One of 10 crystals that contain tellurium with a density of states near the Fermi level of 0.410 states/eV per atom, within a tolerance of 0.030 states/eV per atom, is sought. The candidates are calculated in turn with optB88-vdW, using SIESTA.

Values of the volume per atom are available from earlier calculations for all candidates and are summarised in the following table.

```
candidate,structure,volume per atom (Å³)
ZrNbTe2S2,P-6m2,24.57
Hf2Te2SeS,P3m1,27.20
In2Te3,R-3m,32.46
NbMoTeSe3,P3m1,23.38
HgTe,NiAs type,29.35
Zr2Te2SeS,P3m1,27.63
ScTe,NiAs type,25.97
TaMoTe2S2,P3m1,23.29
AlBiSb2Te6,R3m,33.30
PdTe2,CdI2 type,25.90
```

The selection makes use of the observation, from earlier results for crystals that contain tellurium, that a larger volume per atom is mostly accompanied by a lower density of states near the Fermi level.

The first candidate is NbMoTeSe3, for which a density of states near the Fermi level of 0.584 states/eV per atom is obtained. A crystal with a larger volume per atom is needed because the last value is too high. The choice falls on ScTe (volume per atom 25.97 Å³), which gives 0.803 states/eV per atom. For ScTe, the result departs from the target instead of approaching it. The volume per atom therefore cannot be the sole guide, and the search goes on. To lower the result, a crystal with a larger volume per atom is required, and HgTe, with 29.35 Å³, is selected. It gives 0.407 states/eV per atom. This crystal is therefore the one that was sought, and the search ends.